The goal here is to find the thickness of a film with (0001) faces at which SiO2 (P3_121) has a band gap of 3.614 eV, within 0.010 eV. We answer this with PBEsol, using Quantum ESPRESSO. Keep in mind that the settings are fixed in advance. Only 5.5, 7.3, 9.1 and 10.9 Å can be used.

At 5.5 Å, the first run gives a value of 3.516 eV. The first run used a setting at one end of the range, and its value came out too low. Only settings on one side remain, so the next run uses 9.1 Å. It gives 3.708 eV. The target lies between the results at 5.5 Å and 9.1 Å, so the next run is at 7.3 Å, between the two. It gives 3.619 eV. This is within the tolerance, so the search ends after three runs.